## Biaxial strain in the (001) plane as a means of adjusting the density of Hf2Ti3NbN6 (C2/m)

We searched for the biaxial strain in the (001) plane at which the density of Hf2Ti3NbN6 (C2/m) equals 8.688 g/cm³ to within 0.030 g/cm³. All runs used r2SCAN as implemented in VASP. Runs can be performed at -2, -1, 0, +1 and +2 %, and at no other setting.

The starting point was 0 %, which gave 8.954 g/cm³. So far the result is too high. It is known that stretching a crystal usually lowers its density. The search therefore moves to +1 %. There the value is 8.824 g/cm³. A straight line through the last two runs reaches the target at about +2.0 %. The nearest available setting is +2 %, which gave 8.695 g/cm³. This run, at +2 %, gave 8.695 g/cm³ and met the target. In total, the search took three runs.